Zr2Hf3Se10 (P-3m1) and biaxial strain in the (0001) plane: a step-by-step search for a wanted band gap

In this example we want to find the biaxial strain in the (0001) plane at which the band gap of Zr2Hf3Se10 (P-3m1) comes to 1.002 eV, within 0.005 eV. We answer this with calculations using HSE06@PBE in GPAW. The geometry of each crystal was taken from a previous relaxation, which used PBE+D3(BJ) as its method. Only -0.5, 0, +0.5 and +1 % are available as settings for the runs, and any answer must be chosen from among them.

To get started, we calculate at 0 % and obtain 0.959 eV. So far the result is too low. With only one point we do not know which way the setting should move, so a second run at +1 % follows, giving 1.013 eV.

Since the results at 0 % and +1 % fall on either side of the target, we try +0.5 %, a setting between the two, and get 0.987 eV. The search stops at this point because the target 1.002 eV falls between the results of the neighbouring settings +0.5 % and +1 %, and both lie outside the tolerance. The closer one is +1 %, giving 1.013 eV. Interpolating along a straight line between the two results places the target at about +0.79 %.